We look for a crystal with a lattice parameter a of 5.248 Å within 0.020 Å among 10 crystals of space group R3 that contain oxygen. Each candidate gets its own rigid-ion Morse calculation in LAMMPS 22 Jul 2025. For each candidate, the mean atomic mass is already known:

| candidate | mean atomic mass (u) |
|---|---|
| Zn4Si3GeO12 | 30.52 |
| SrSc2TiO6 | 32.14 |
| Ti2MnZnO6 | 31.20 |
| CrAl3O6 | 22.89 |
| Mg2TiSiO6 | 22.06 |
| ZrTiCo2O6 | 35.30 |
| Mg2TiGeO6 | 26.51 |
| Mg2TiSnO6 | 31.12 |
| Zn4SiGe3O12 | 34.97 |
| SrCaTi2O6 | 31.94 |

Earlier results for crystals of space group R3 that contain oxygen show that those with a higher mean atomic mass mostly have a larger lattice parameter a. We use this to guide the choice.

Mg2TiGeO6 comes first. Its lattice parameter a is 5.029 Å. Too low, so we turn to a higher mean atomic mass and pick Ti2MnZnO6 (31.20 u). The result is 5.123 Å. That is too low, so we take a crystal with a higher mean atomic mass: Zn4SiGe3O12, with 34.97 u. It gives 4.944 Å. Zn4SiGe3O12 goes against the rule of thumb and moves away from the target. The mean atomic mass alone does not decide, and we go on. We need a higher mean atomic mass and take ZrTiCo2O6, with 35.30 u. It returns 5.252 Å. That matches the target 5.248 Å within the tolerance, and the search stops at this crystal after four runs.